# Finding the biaxial strain in the (0001) plane that gives NaLi5P2 (P3m1) a chosen minimum optical phonon frequency

Target: a minimum optical phonon frequency of 119.87 cm⁻¹ for NaLi5P2 (P3m1), within 0.30 cm⁻¹, reached by adjusting the biaxial strain in the (0001) plane. Method: PBEsol, in VASP. Within this protocol, a run can be made at each of -2, -1, 0, +1 and +2 %, and at no setting outside this list.

A first calculation at 0 % returns 116.22 cm⁻¹. The result falls short of the target. With only one run the direction is unclear, so +2 % is tried as a second point and gives 107.76 cm⁻¹.

The last two runs, joined by a straight line, point to roughly -0.9 %. The closest setting that can be used is -1 %, and it yields 118.93 cm⁻¹. The change was in the right sense but too small. A run further along, at -2 %, returns 119.71 cm⁻¹. This value satisfies the tolerance, so the protocol stops at this point.